This section searches 8 crystals of two elements for one with a minimum direct gap of 1.5 eV. A deviation of 0.1 eV is allowed. Each candidate is calculated separately with PBEsol in the unnamed code. We begin with known values. The following table gives the formation energy of each candidate from earlier calculations.

| candidate | formation energy (eV/atom) |
|---|---|
| Mg3As2 (P-3m1) | −0.607 |
| GaCl2 (Pnna) | −1.045 |
| Si4Sn (C2/m) | 0.081 |
| SrO2 (Cmcm) | −1.950 |
| SiGe7 (Cm) | 0.005 |
| Cs2O (R-3m) | −1.076 |
| WSe3 (P4/ncc) | −0.054 |
| CdS (zinc blende) | −0.644 |

The choice of candidate follows earlier results. For crystals of two elements, the minimum direct gap mostly falls as the formation energy rises.

I started with WSe3. The calculation gives 0.5 eV.

This is too low. The next choice is CdS, which has a lower formation energy of −0.644 eV/atom. Its result is 1.0 eV.

The last two results define a straight line. On this line, the target lies at a formation energy of about −1.234 eV/atom. The next candidate is Cs2O, with −1.076 eV/atom. It gives 1.5 eV.

The target of 1.5 eV is met within the tolerance. The search over crystals took three runs.